# Finding the strain along [001] under uniaxial stress at which SnO2 (rutile) reaches a wanted band gap

Here I determine the strain along [001] under uniaxial stress at which SnO2 (rutile) reaches a band gap of 0.956 eV, within 0.010 eV, by calculation with PBEsol in FLEUR MaX-R8.1. Runs are only possible at -3, -2, -1 and 0 %.

The first run, at 0 %, gives 0.883 eV. Starting from the extreme setting gave a value that is too low, so I move inward to -1 %. The result is 0.952 eV. The result lies within the tolerance, and I end the search.